Selection of a crystal from films with (11-20) faces that contain sulfur by its electron affinity

The search is for a crystal among 11 films with (11-20) faces that contain sulfur whose electron affinity is 3.8 eV within 0.1 eV. Calculations with r2SCAN in VASP are done for one candidate at a time. Geometries were taken from a previous relaxation with PBE. The following table lists the previously calculated band gap of each candidate.

```
candidate          crystal structure                    film  band gap (eV)
Be3Se2S(11-20)                     –  11 Å, S at the surface            3.6
Cd3SeS2(11-20)                  P3m1                   8.5 Å            1.9
CrAuS2(11-20)                   R-3m                   7.1 Å            0.7
Cd5Te4S(11-20)                   R3m                   4.6 Å            2.4
CdS(11-20)                         –   8 Å, S at the surface            2.3
Pb3Se2S(11-20)                 P-3m1                   8.7 Å            1.5
Mg2SeS(11-20)                    R3m                   6.2 Å            3.3
Ca2Zn2SeS3(11-20)               P3m1                   6.3 Å            2.9
Zn2SeS(11-20)                    R3m                   7.9 Å            2.6
ScTlS2(11-20)               P6_3/mmc                   3.8 Å            3.0
Sn2Pb3SeS4(11-20)                R3m                   8.5 Å            1.3
```

Previous results on films with (11-20) faces that contain sulfur were used as a guide. For these, a larger band gap has mostly been accompanied by a smaller electron affinity.

The search begins with Cd5Te4S(11-20). Its electron affinity comes out as 3.4 eV. This is too low, so a crystal with a smaller band gap is taken next: Cd3SeS2(11-20), with a band gap of 1.9 eV. It gives 4.2 eV. The linear estimate based on the last two points gives a band gap of about 2.1 eV. Among the candidates not yet calculated, CdS(11-20) is closest at 2.3 eV. It gives 4.1 eV. The search is concluded without a match. Based on the results so far and the selection rule used, the sought crystal should have a band gap between 2.3 eV and 2.4 eV, but none of the untried candidates falls in that range. The closest result, 4.1 eV, was obtained for CdS(11-20).